**Matching a desired density among crystals of space group P2_1 that contain platinum**

Which of 9 crystals of space group P2_1 that contain platinum has a density of 11.85 g/cm³, within 0.10 g/cm³? To find out, the density is calculated with PET-OMat-S in UPET, one candidate at a time. The mean atomic mass of all candidates is already available and is shown below.

```json
[
  {"candidate": "FePtSi2", "mean atomic mass (u)": 77},
  {"candidate": "PdPtSiGe", "mean atomic mass (u)": 101},
  {"candidate": "Al4AgAu2Pt", "mean atomic mass (u)": 101},
  {"candidate": "MgAlPt2", "mean atomic mass (u)": 110},
  {"candidate": "MnPtSiGe", "mean atomic mass (u)": 88},
  {"candidate": "Al2NiPt", "mean atomic mass (u)": 77},
  {"candidate": "Pt2Bi3P", "mean atomic mass (u)": 175},
  {"candidate": "Pt4Si3Ge", "mean atomic mass (u)": 117},
  {"candidate": "Pt2BiP3", "mean atomic mass (u)": 115}
]
```

The choice is guided by a trend seen in earlier results for crystals of space group P2_1 that contain platinum: those with a higher mean atomic mass mostly have a higher density as well.

To start with, PdPtSiGe is calculated and gives 10.11 g/cm³. The value lies below the target. A higher mean atomic mass is needed, and Pt2Bi3P, with 175 u, gives 12.19 g/cm³. Since the value is above the target, the search moves to a crystal with a lower mean atomic mass, namely Pt4Si3Ge (117 u), which gives 12.35 g/cm³. Against expectation, Pt4Si3Ge takes the value away from the target. The mean atomic mass alone cannot decide the matter, and the search goes on. Being too high, the result points towards a lower mean atomic mass, so MgAlPt2 is tried next. Its mean atomic mass is 110 u, and it yields 11.80 g/cm³. That falls inside the tolerance, so this is the crystal the search set out to find.